### Which shear strain between [110] and [001] gives the target mean nearest-neighbour distance in CsPbBr3 (cubic perovskite)

The question is what shear strain between [110] and [001] brings the mean nearest-neighbour distance of CsPbBr3 (cubic perovskite) to 3.1784 Å, give or take 0.0006 Å. It is settled by PBEsol calculations in Quantum ESPRESSO 7.5. The choice is restricted to 0, +1.5, +3 and +4.5 %.

First run at 0 %: the result is 3.1824 Å. Since the first run sat at the edge of the available settings and its value was too high, the remaining settings all lie on one side. Of these, +3 % is tried next and gives 3.1739 Å. A straight line through the two latest points meets the target at roughly +1.4 %. Next is +1.5 %, the nearest available, giving 3.1782 Å. That is within the tolerance, so the search ends here.